The aim of this search is to find which of 12 crystals that contain indium has a lattice thermal conductivity at 300 K of 14.3 W/(m K), within 1.0 W/(m K). The lattice thermal conductivity at 300 K is calculated with r2SCAN in VASP 6.6.1 for one candidate at a time.

For each candidate, the transverse speed of sound is already known from earlier calculations. These values are listed below.

<table>
<tr><th>candidate</th><th>structure</th><th>transverse speed of sound (km/s)</th></tr>
<tr><td>AlGaIn2Sb4</td><td>P-4m2</td><td>2.283</td></tr>
<tr><td>InP</td><td>zinc blende</td><td>2.722</td></tr>
<tr><td>AlGaIn2As4</td><td>P-4m2</td><td>2.678</td></tr>
<tr><td>AlIn2Sb3</td><td>P3m1</td><td>2.214</td></tr>
<tr><td>In4AsP3</td><td>P-43m</td><td>2.594</td></tr>
<tr><td>InAlSb2</td><td>R3m</td><td>2.336</td></tr>
<tr><td>In4SbP3</td><td>P-43m</td><td>2.466</td></tr>
<tr><td>In2AsP</td><td>P3m1</td><td>2.463</td></tr>
<tr><td>AlIn2As3</td><td>P3m1</td><td>2.571</td></tr>
<tr><td>InSb</td><td>zinc blende</td><td>2.012</td></tr>
<tr><td>GaIn2As2P</td><td>I-4m2</td><td>2.628</td></tr>
<tr><td>InAs</td><td>zinc blende</td><td>2.281</td></tr>
</table>

Earlier results suggest a useful rule for crystals that contain indium: where the transverse speed of sound is higher, the lattice thermal conductivity at 300 K is mostly higher as well. The search followed this rule in choosing candidates. For AlGaIn2As4, the first candidate, the lattice thermal conductivity at 300 K is 20.1 W/(m K). Since the result lies above the target, the next candidate should have a lower transverse speed of sound. This is GaIn2As2P, with 2.628 km/s, and its calculation gives 25.2 W/(m K). The result for GaIn2As2P moved away from the target, contrary to the rule of thumb, which shows that the transverse speed of sound is not the only factor. The search nevertheless continues. With the result too high, In4SbP3 is chosen next for its lower transverse speed of sound of 2.466 km/s. It gives 20.0 W/(m K). By a linear estimate from the last two runs, the target lies at a transverse speed of sound of about 2.288 km/s. The calculation for the nearest remaining candidate, AlGaIn2Sb4 with 2.283 km/s, gives 14.8 W/(m K). This value meets the target within the tolerance, so this crystal is the one being looked for.